Biaxial strain in the (001) plane as a control on the in-plane stress of Nb5C2N3 (Immm)

At which biaxial strain in the (001) plane does the in-plane stress of Nb5C2N3 (Immm) come to −13.50 GPa, within 1.00 GPa? We answer this with PET-OMAD-S calculations in UPET 0.3.1. Runs are available at -2.4, -1.2, +1.2 and +2.4 % and at no other setting.

The search begins at +2.4 %, which gives 11.00 GPa. It is known that more stretching needs more tensile stress. As the present result is too high, the search continues with −1.2 % and finds −6.77 GPa. Drawing a straight line through the last two results places the target near −2.6 %. We take −2.4 %, the nearest setting we can use, and obtain −13.93 GPa. The value is close enough to the target, so the search concludes after three runs.

The table below lists every run described above, in the order we carry them out.

| strain (%) | in-plane stress (GPa) |
|---|---|
| 2.4 | 11.00 |
| −1.2 | −6.77 |
| −2.4 | −13.93 |